# Setting the volume per atom of Cd2HgTe2Se (P3m1) through the choice of biaxial strain in the (0001) plane

Target: a volume per atom of 32.456 Å³ for Cd2HgTe2Se (P3m1), give or take 0.040 Å³. The setting to find is the biaxial strain in the (0001) plane. Calculations are done with Stillinger-Weber in LAMMPS. The available settings are -0.75, 0, +0.75 and +1.5 %. There are no runs at any other setting.

Starting point: 0 %, which gives 31.901 Å³. The value so far is too low. Since stretching a crystal usually gives it more volume, the next setting to try is +1.5 %, on the side that this points to. It gives 32.478 Å³. That meets the target of 32.456 Å³ within the tolerance, which ends the search.